Calculations with r2SCAN in the unnamed plane-wave code are used to find the share of Si replaced by P at which the lattice parameter a of Si7Ge4Sn (Cm) equals 20.219 Å to within 0.020 Å. Only 0, 3.57, 7.14 and 14.29 % are available as settings for the runs.

Run 1 at 3.57 %: 20.515 Å. The value exceeds the target. To establish which way to go, a run at 0 % follows. It gives 20.590 Å. A straight line through the last two runs reaches the target at about 17.7 %. The nearest available setting, 14.29 %, gives 20.227 Å. The search ends here, since the result is close enough to the target. Total: three runs.

The runs described above are listed below in the order in which they were carried out.

```
share replaced (%)   a (Å)
3.57                20.515
0                   20.590
14.29               20.227
```